### Worked solution: matching the Fermi velocity of TiAl2Ni (I4/mmm) by choice of strain along [001] under uniaxial stress

The task is to find the strain along [001] under uniaxial stress that brings the Fermi velocity of TiAl2Ni (I4/mmm) to 2.324 ×10⁵ m/s within 0.010 ×10⁵ m/s. I use BLYP in SIESTA for each run. The geometries come from a prior relaxation with PBE. I can only carry out calculations at 0, +1.5, +3 and +4.5 % and at no other setting.

The first run, at 0 %, gives 2.218 ×10⁵ m/s.

I began with the setting at the end of the range. The value there is too low, so the remaining candidates all lie on one side, and I continue with +3 %, which gives 2.327 ×10⁵ m/s.

This satisfies the tolerance, so no further run is needed.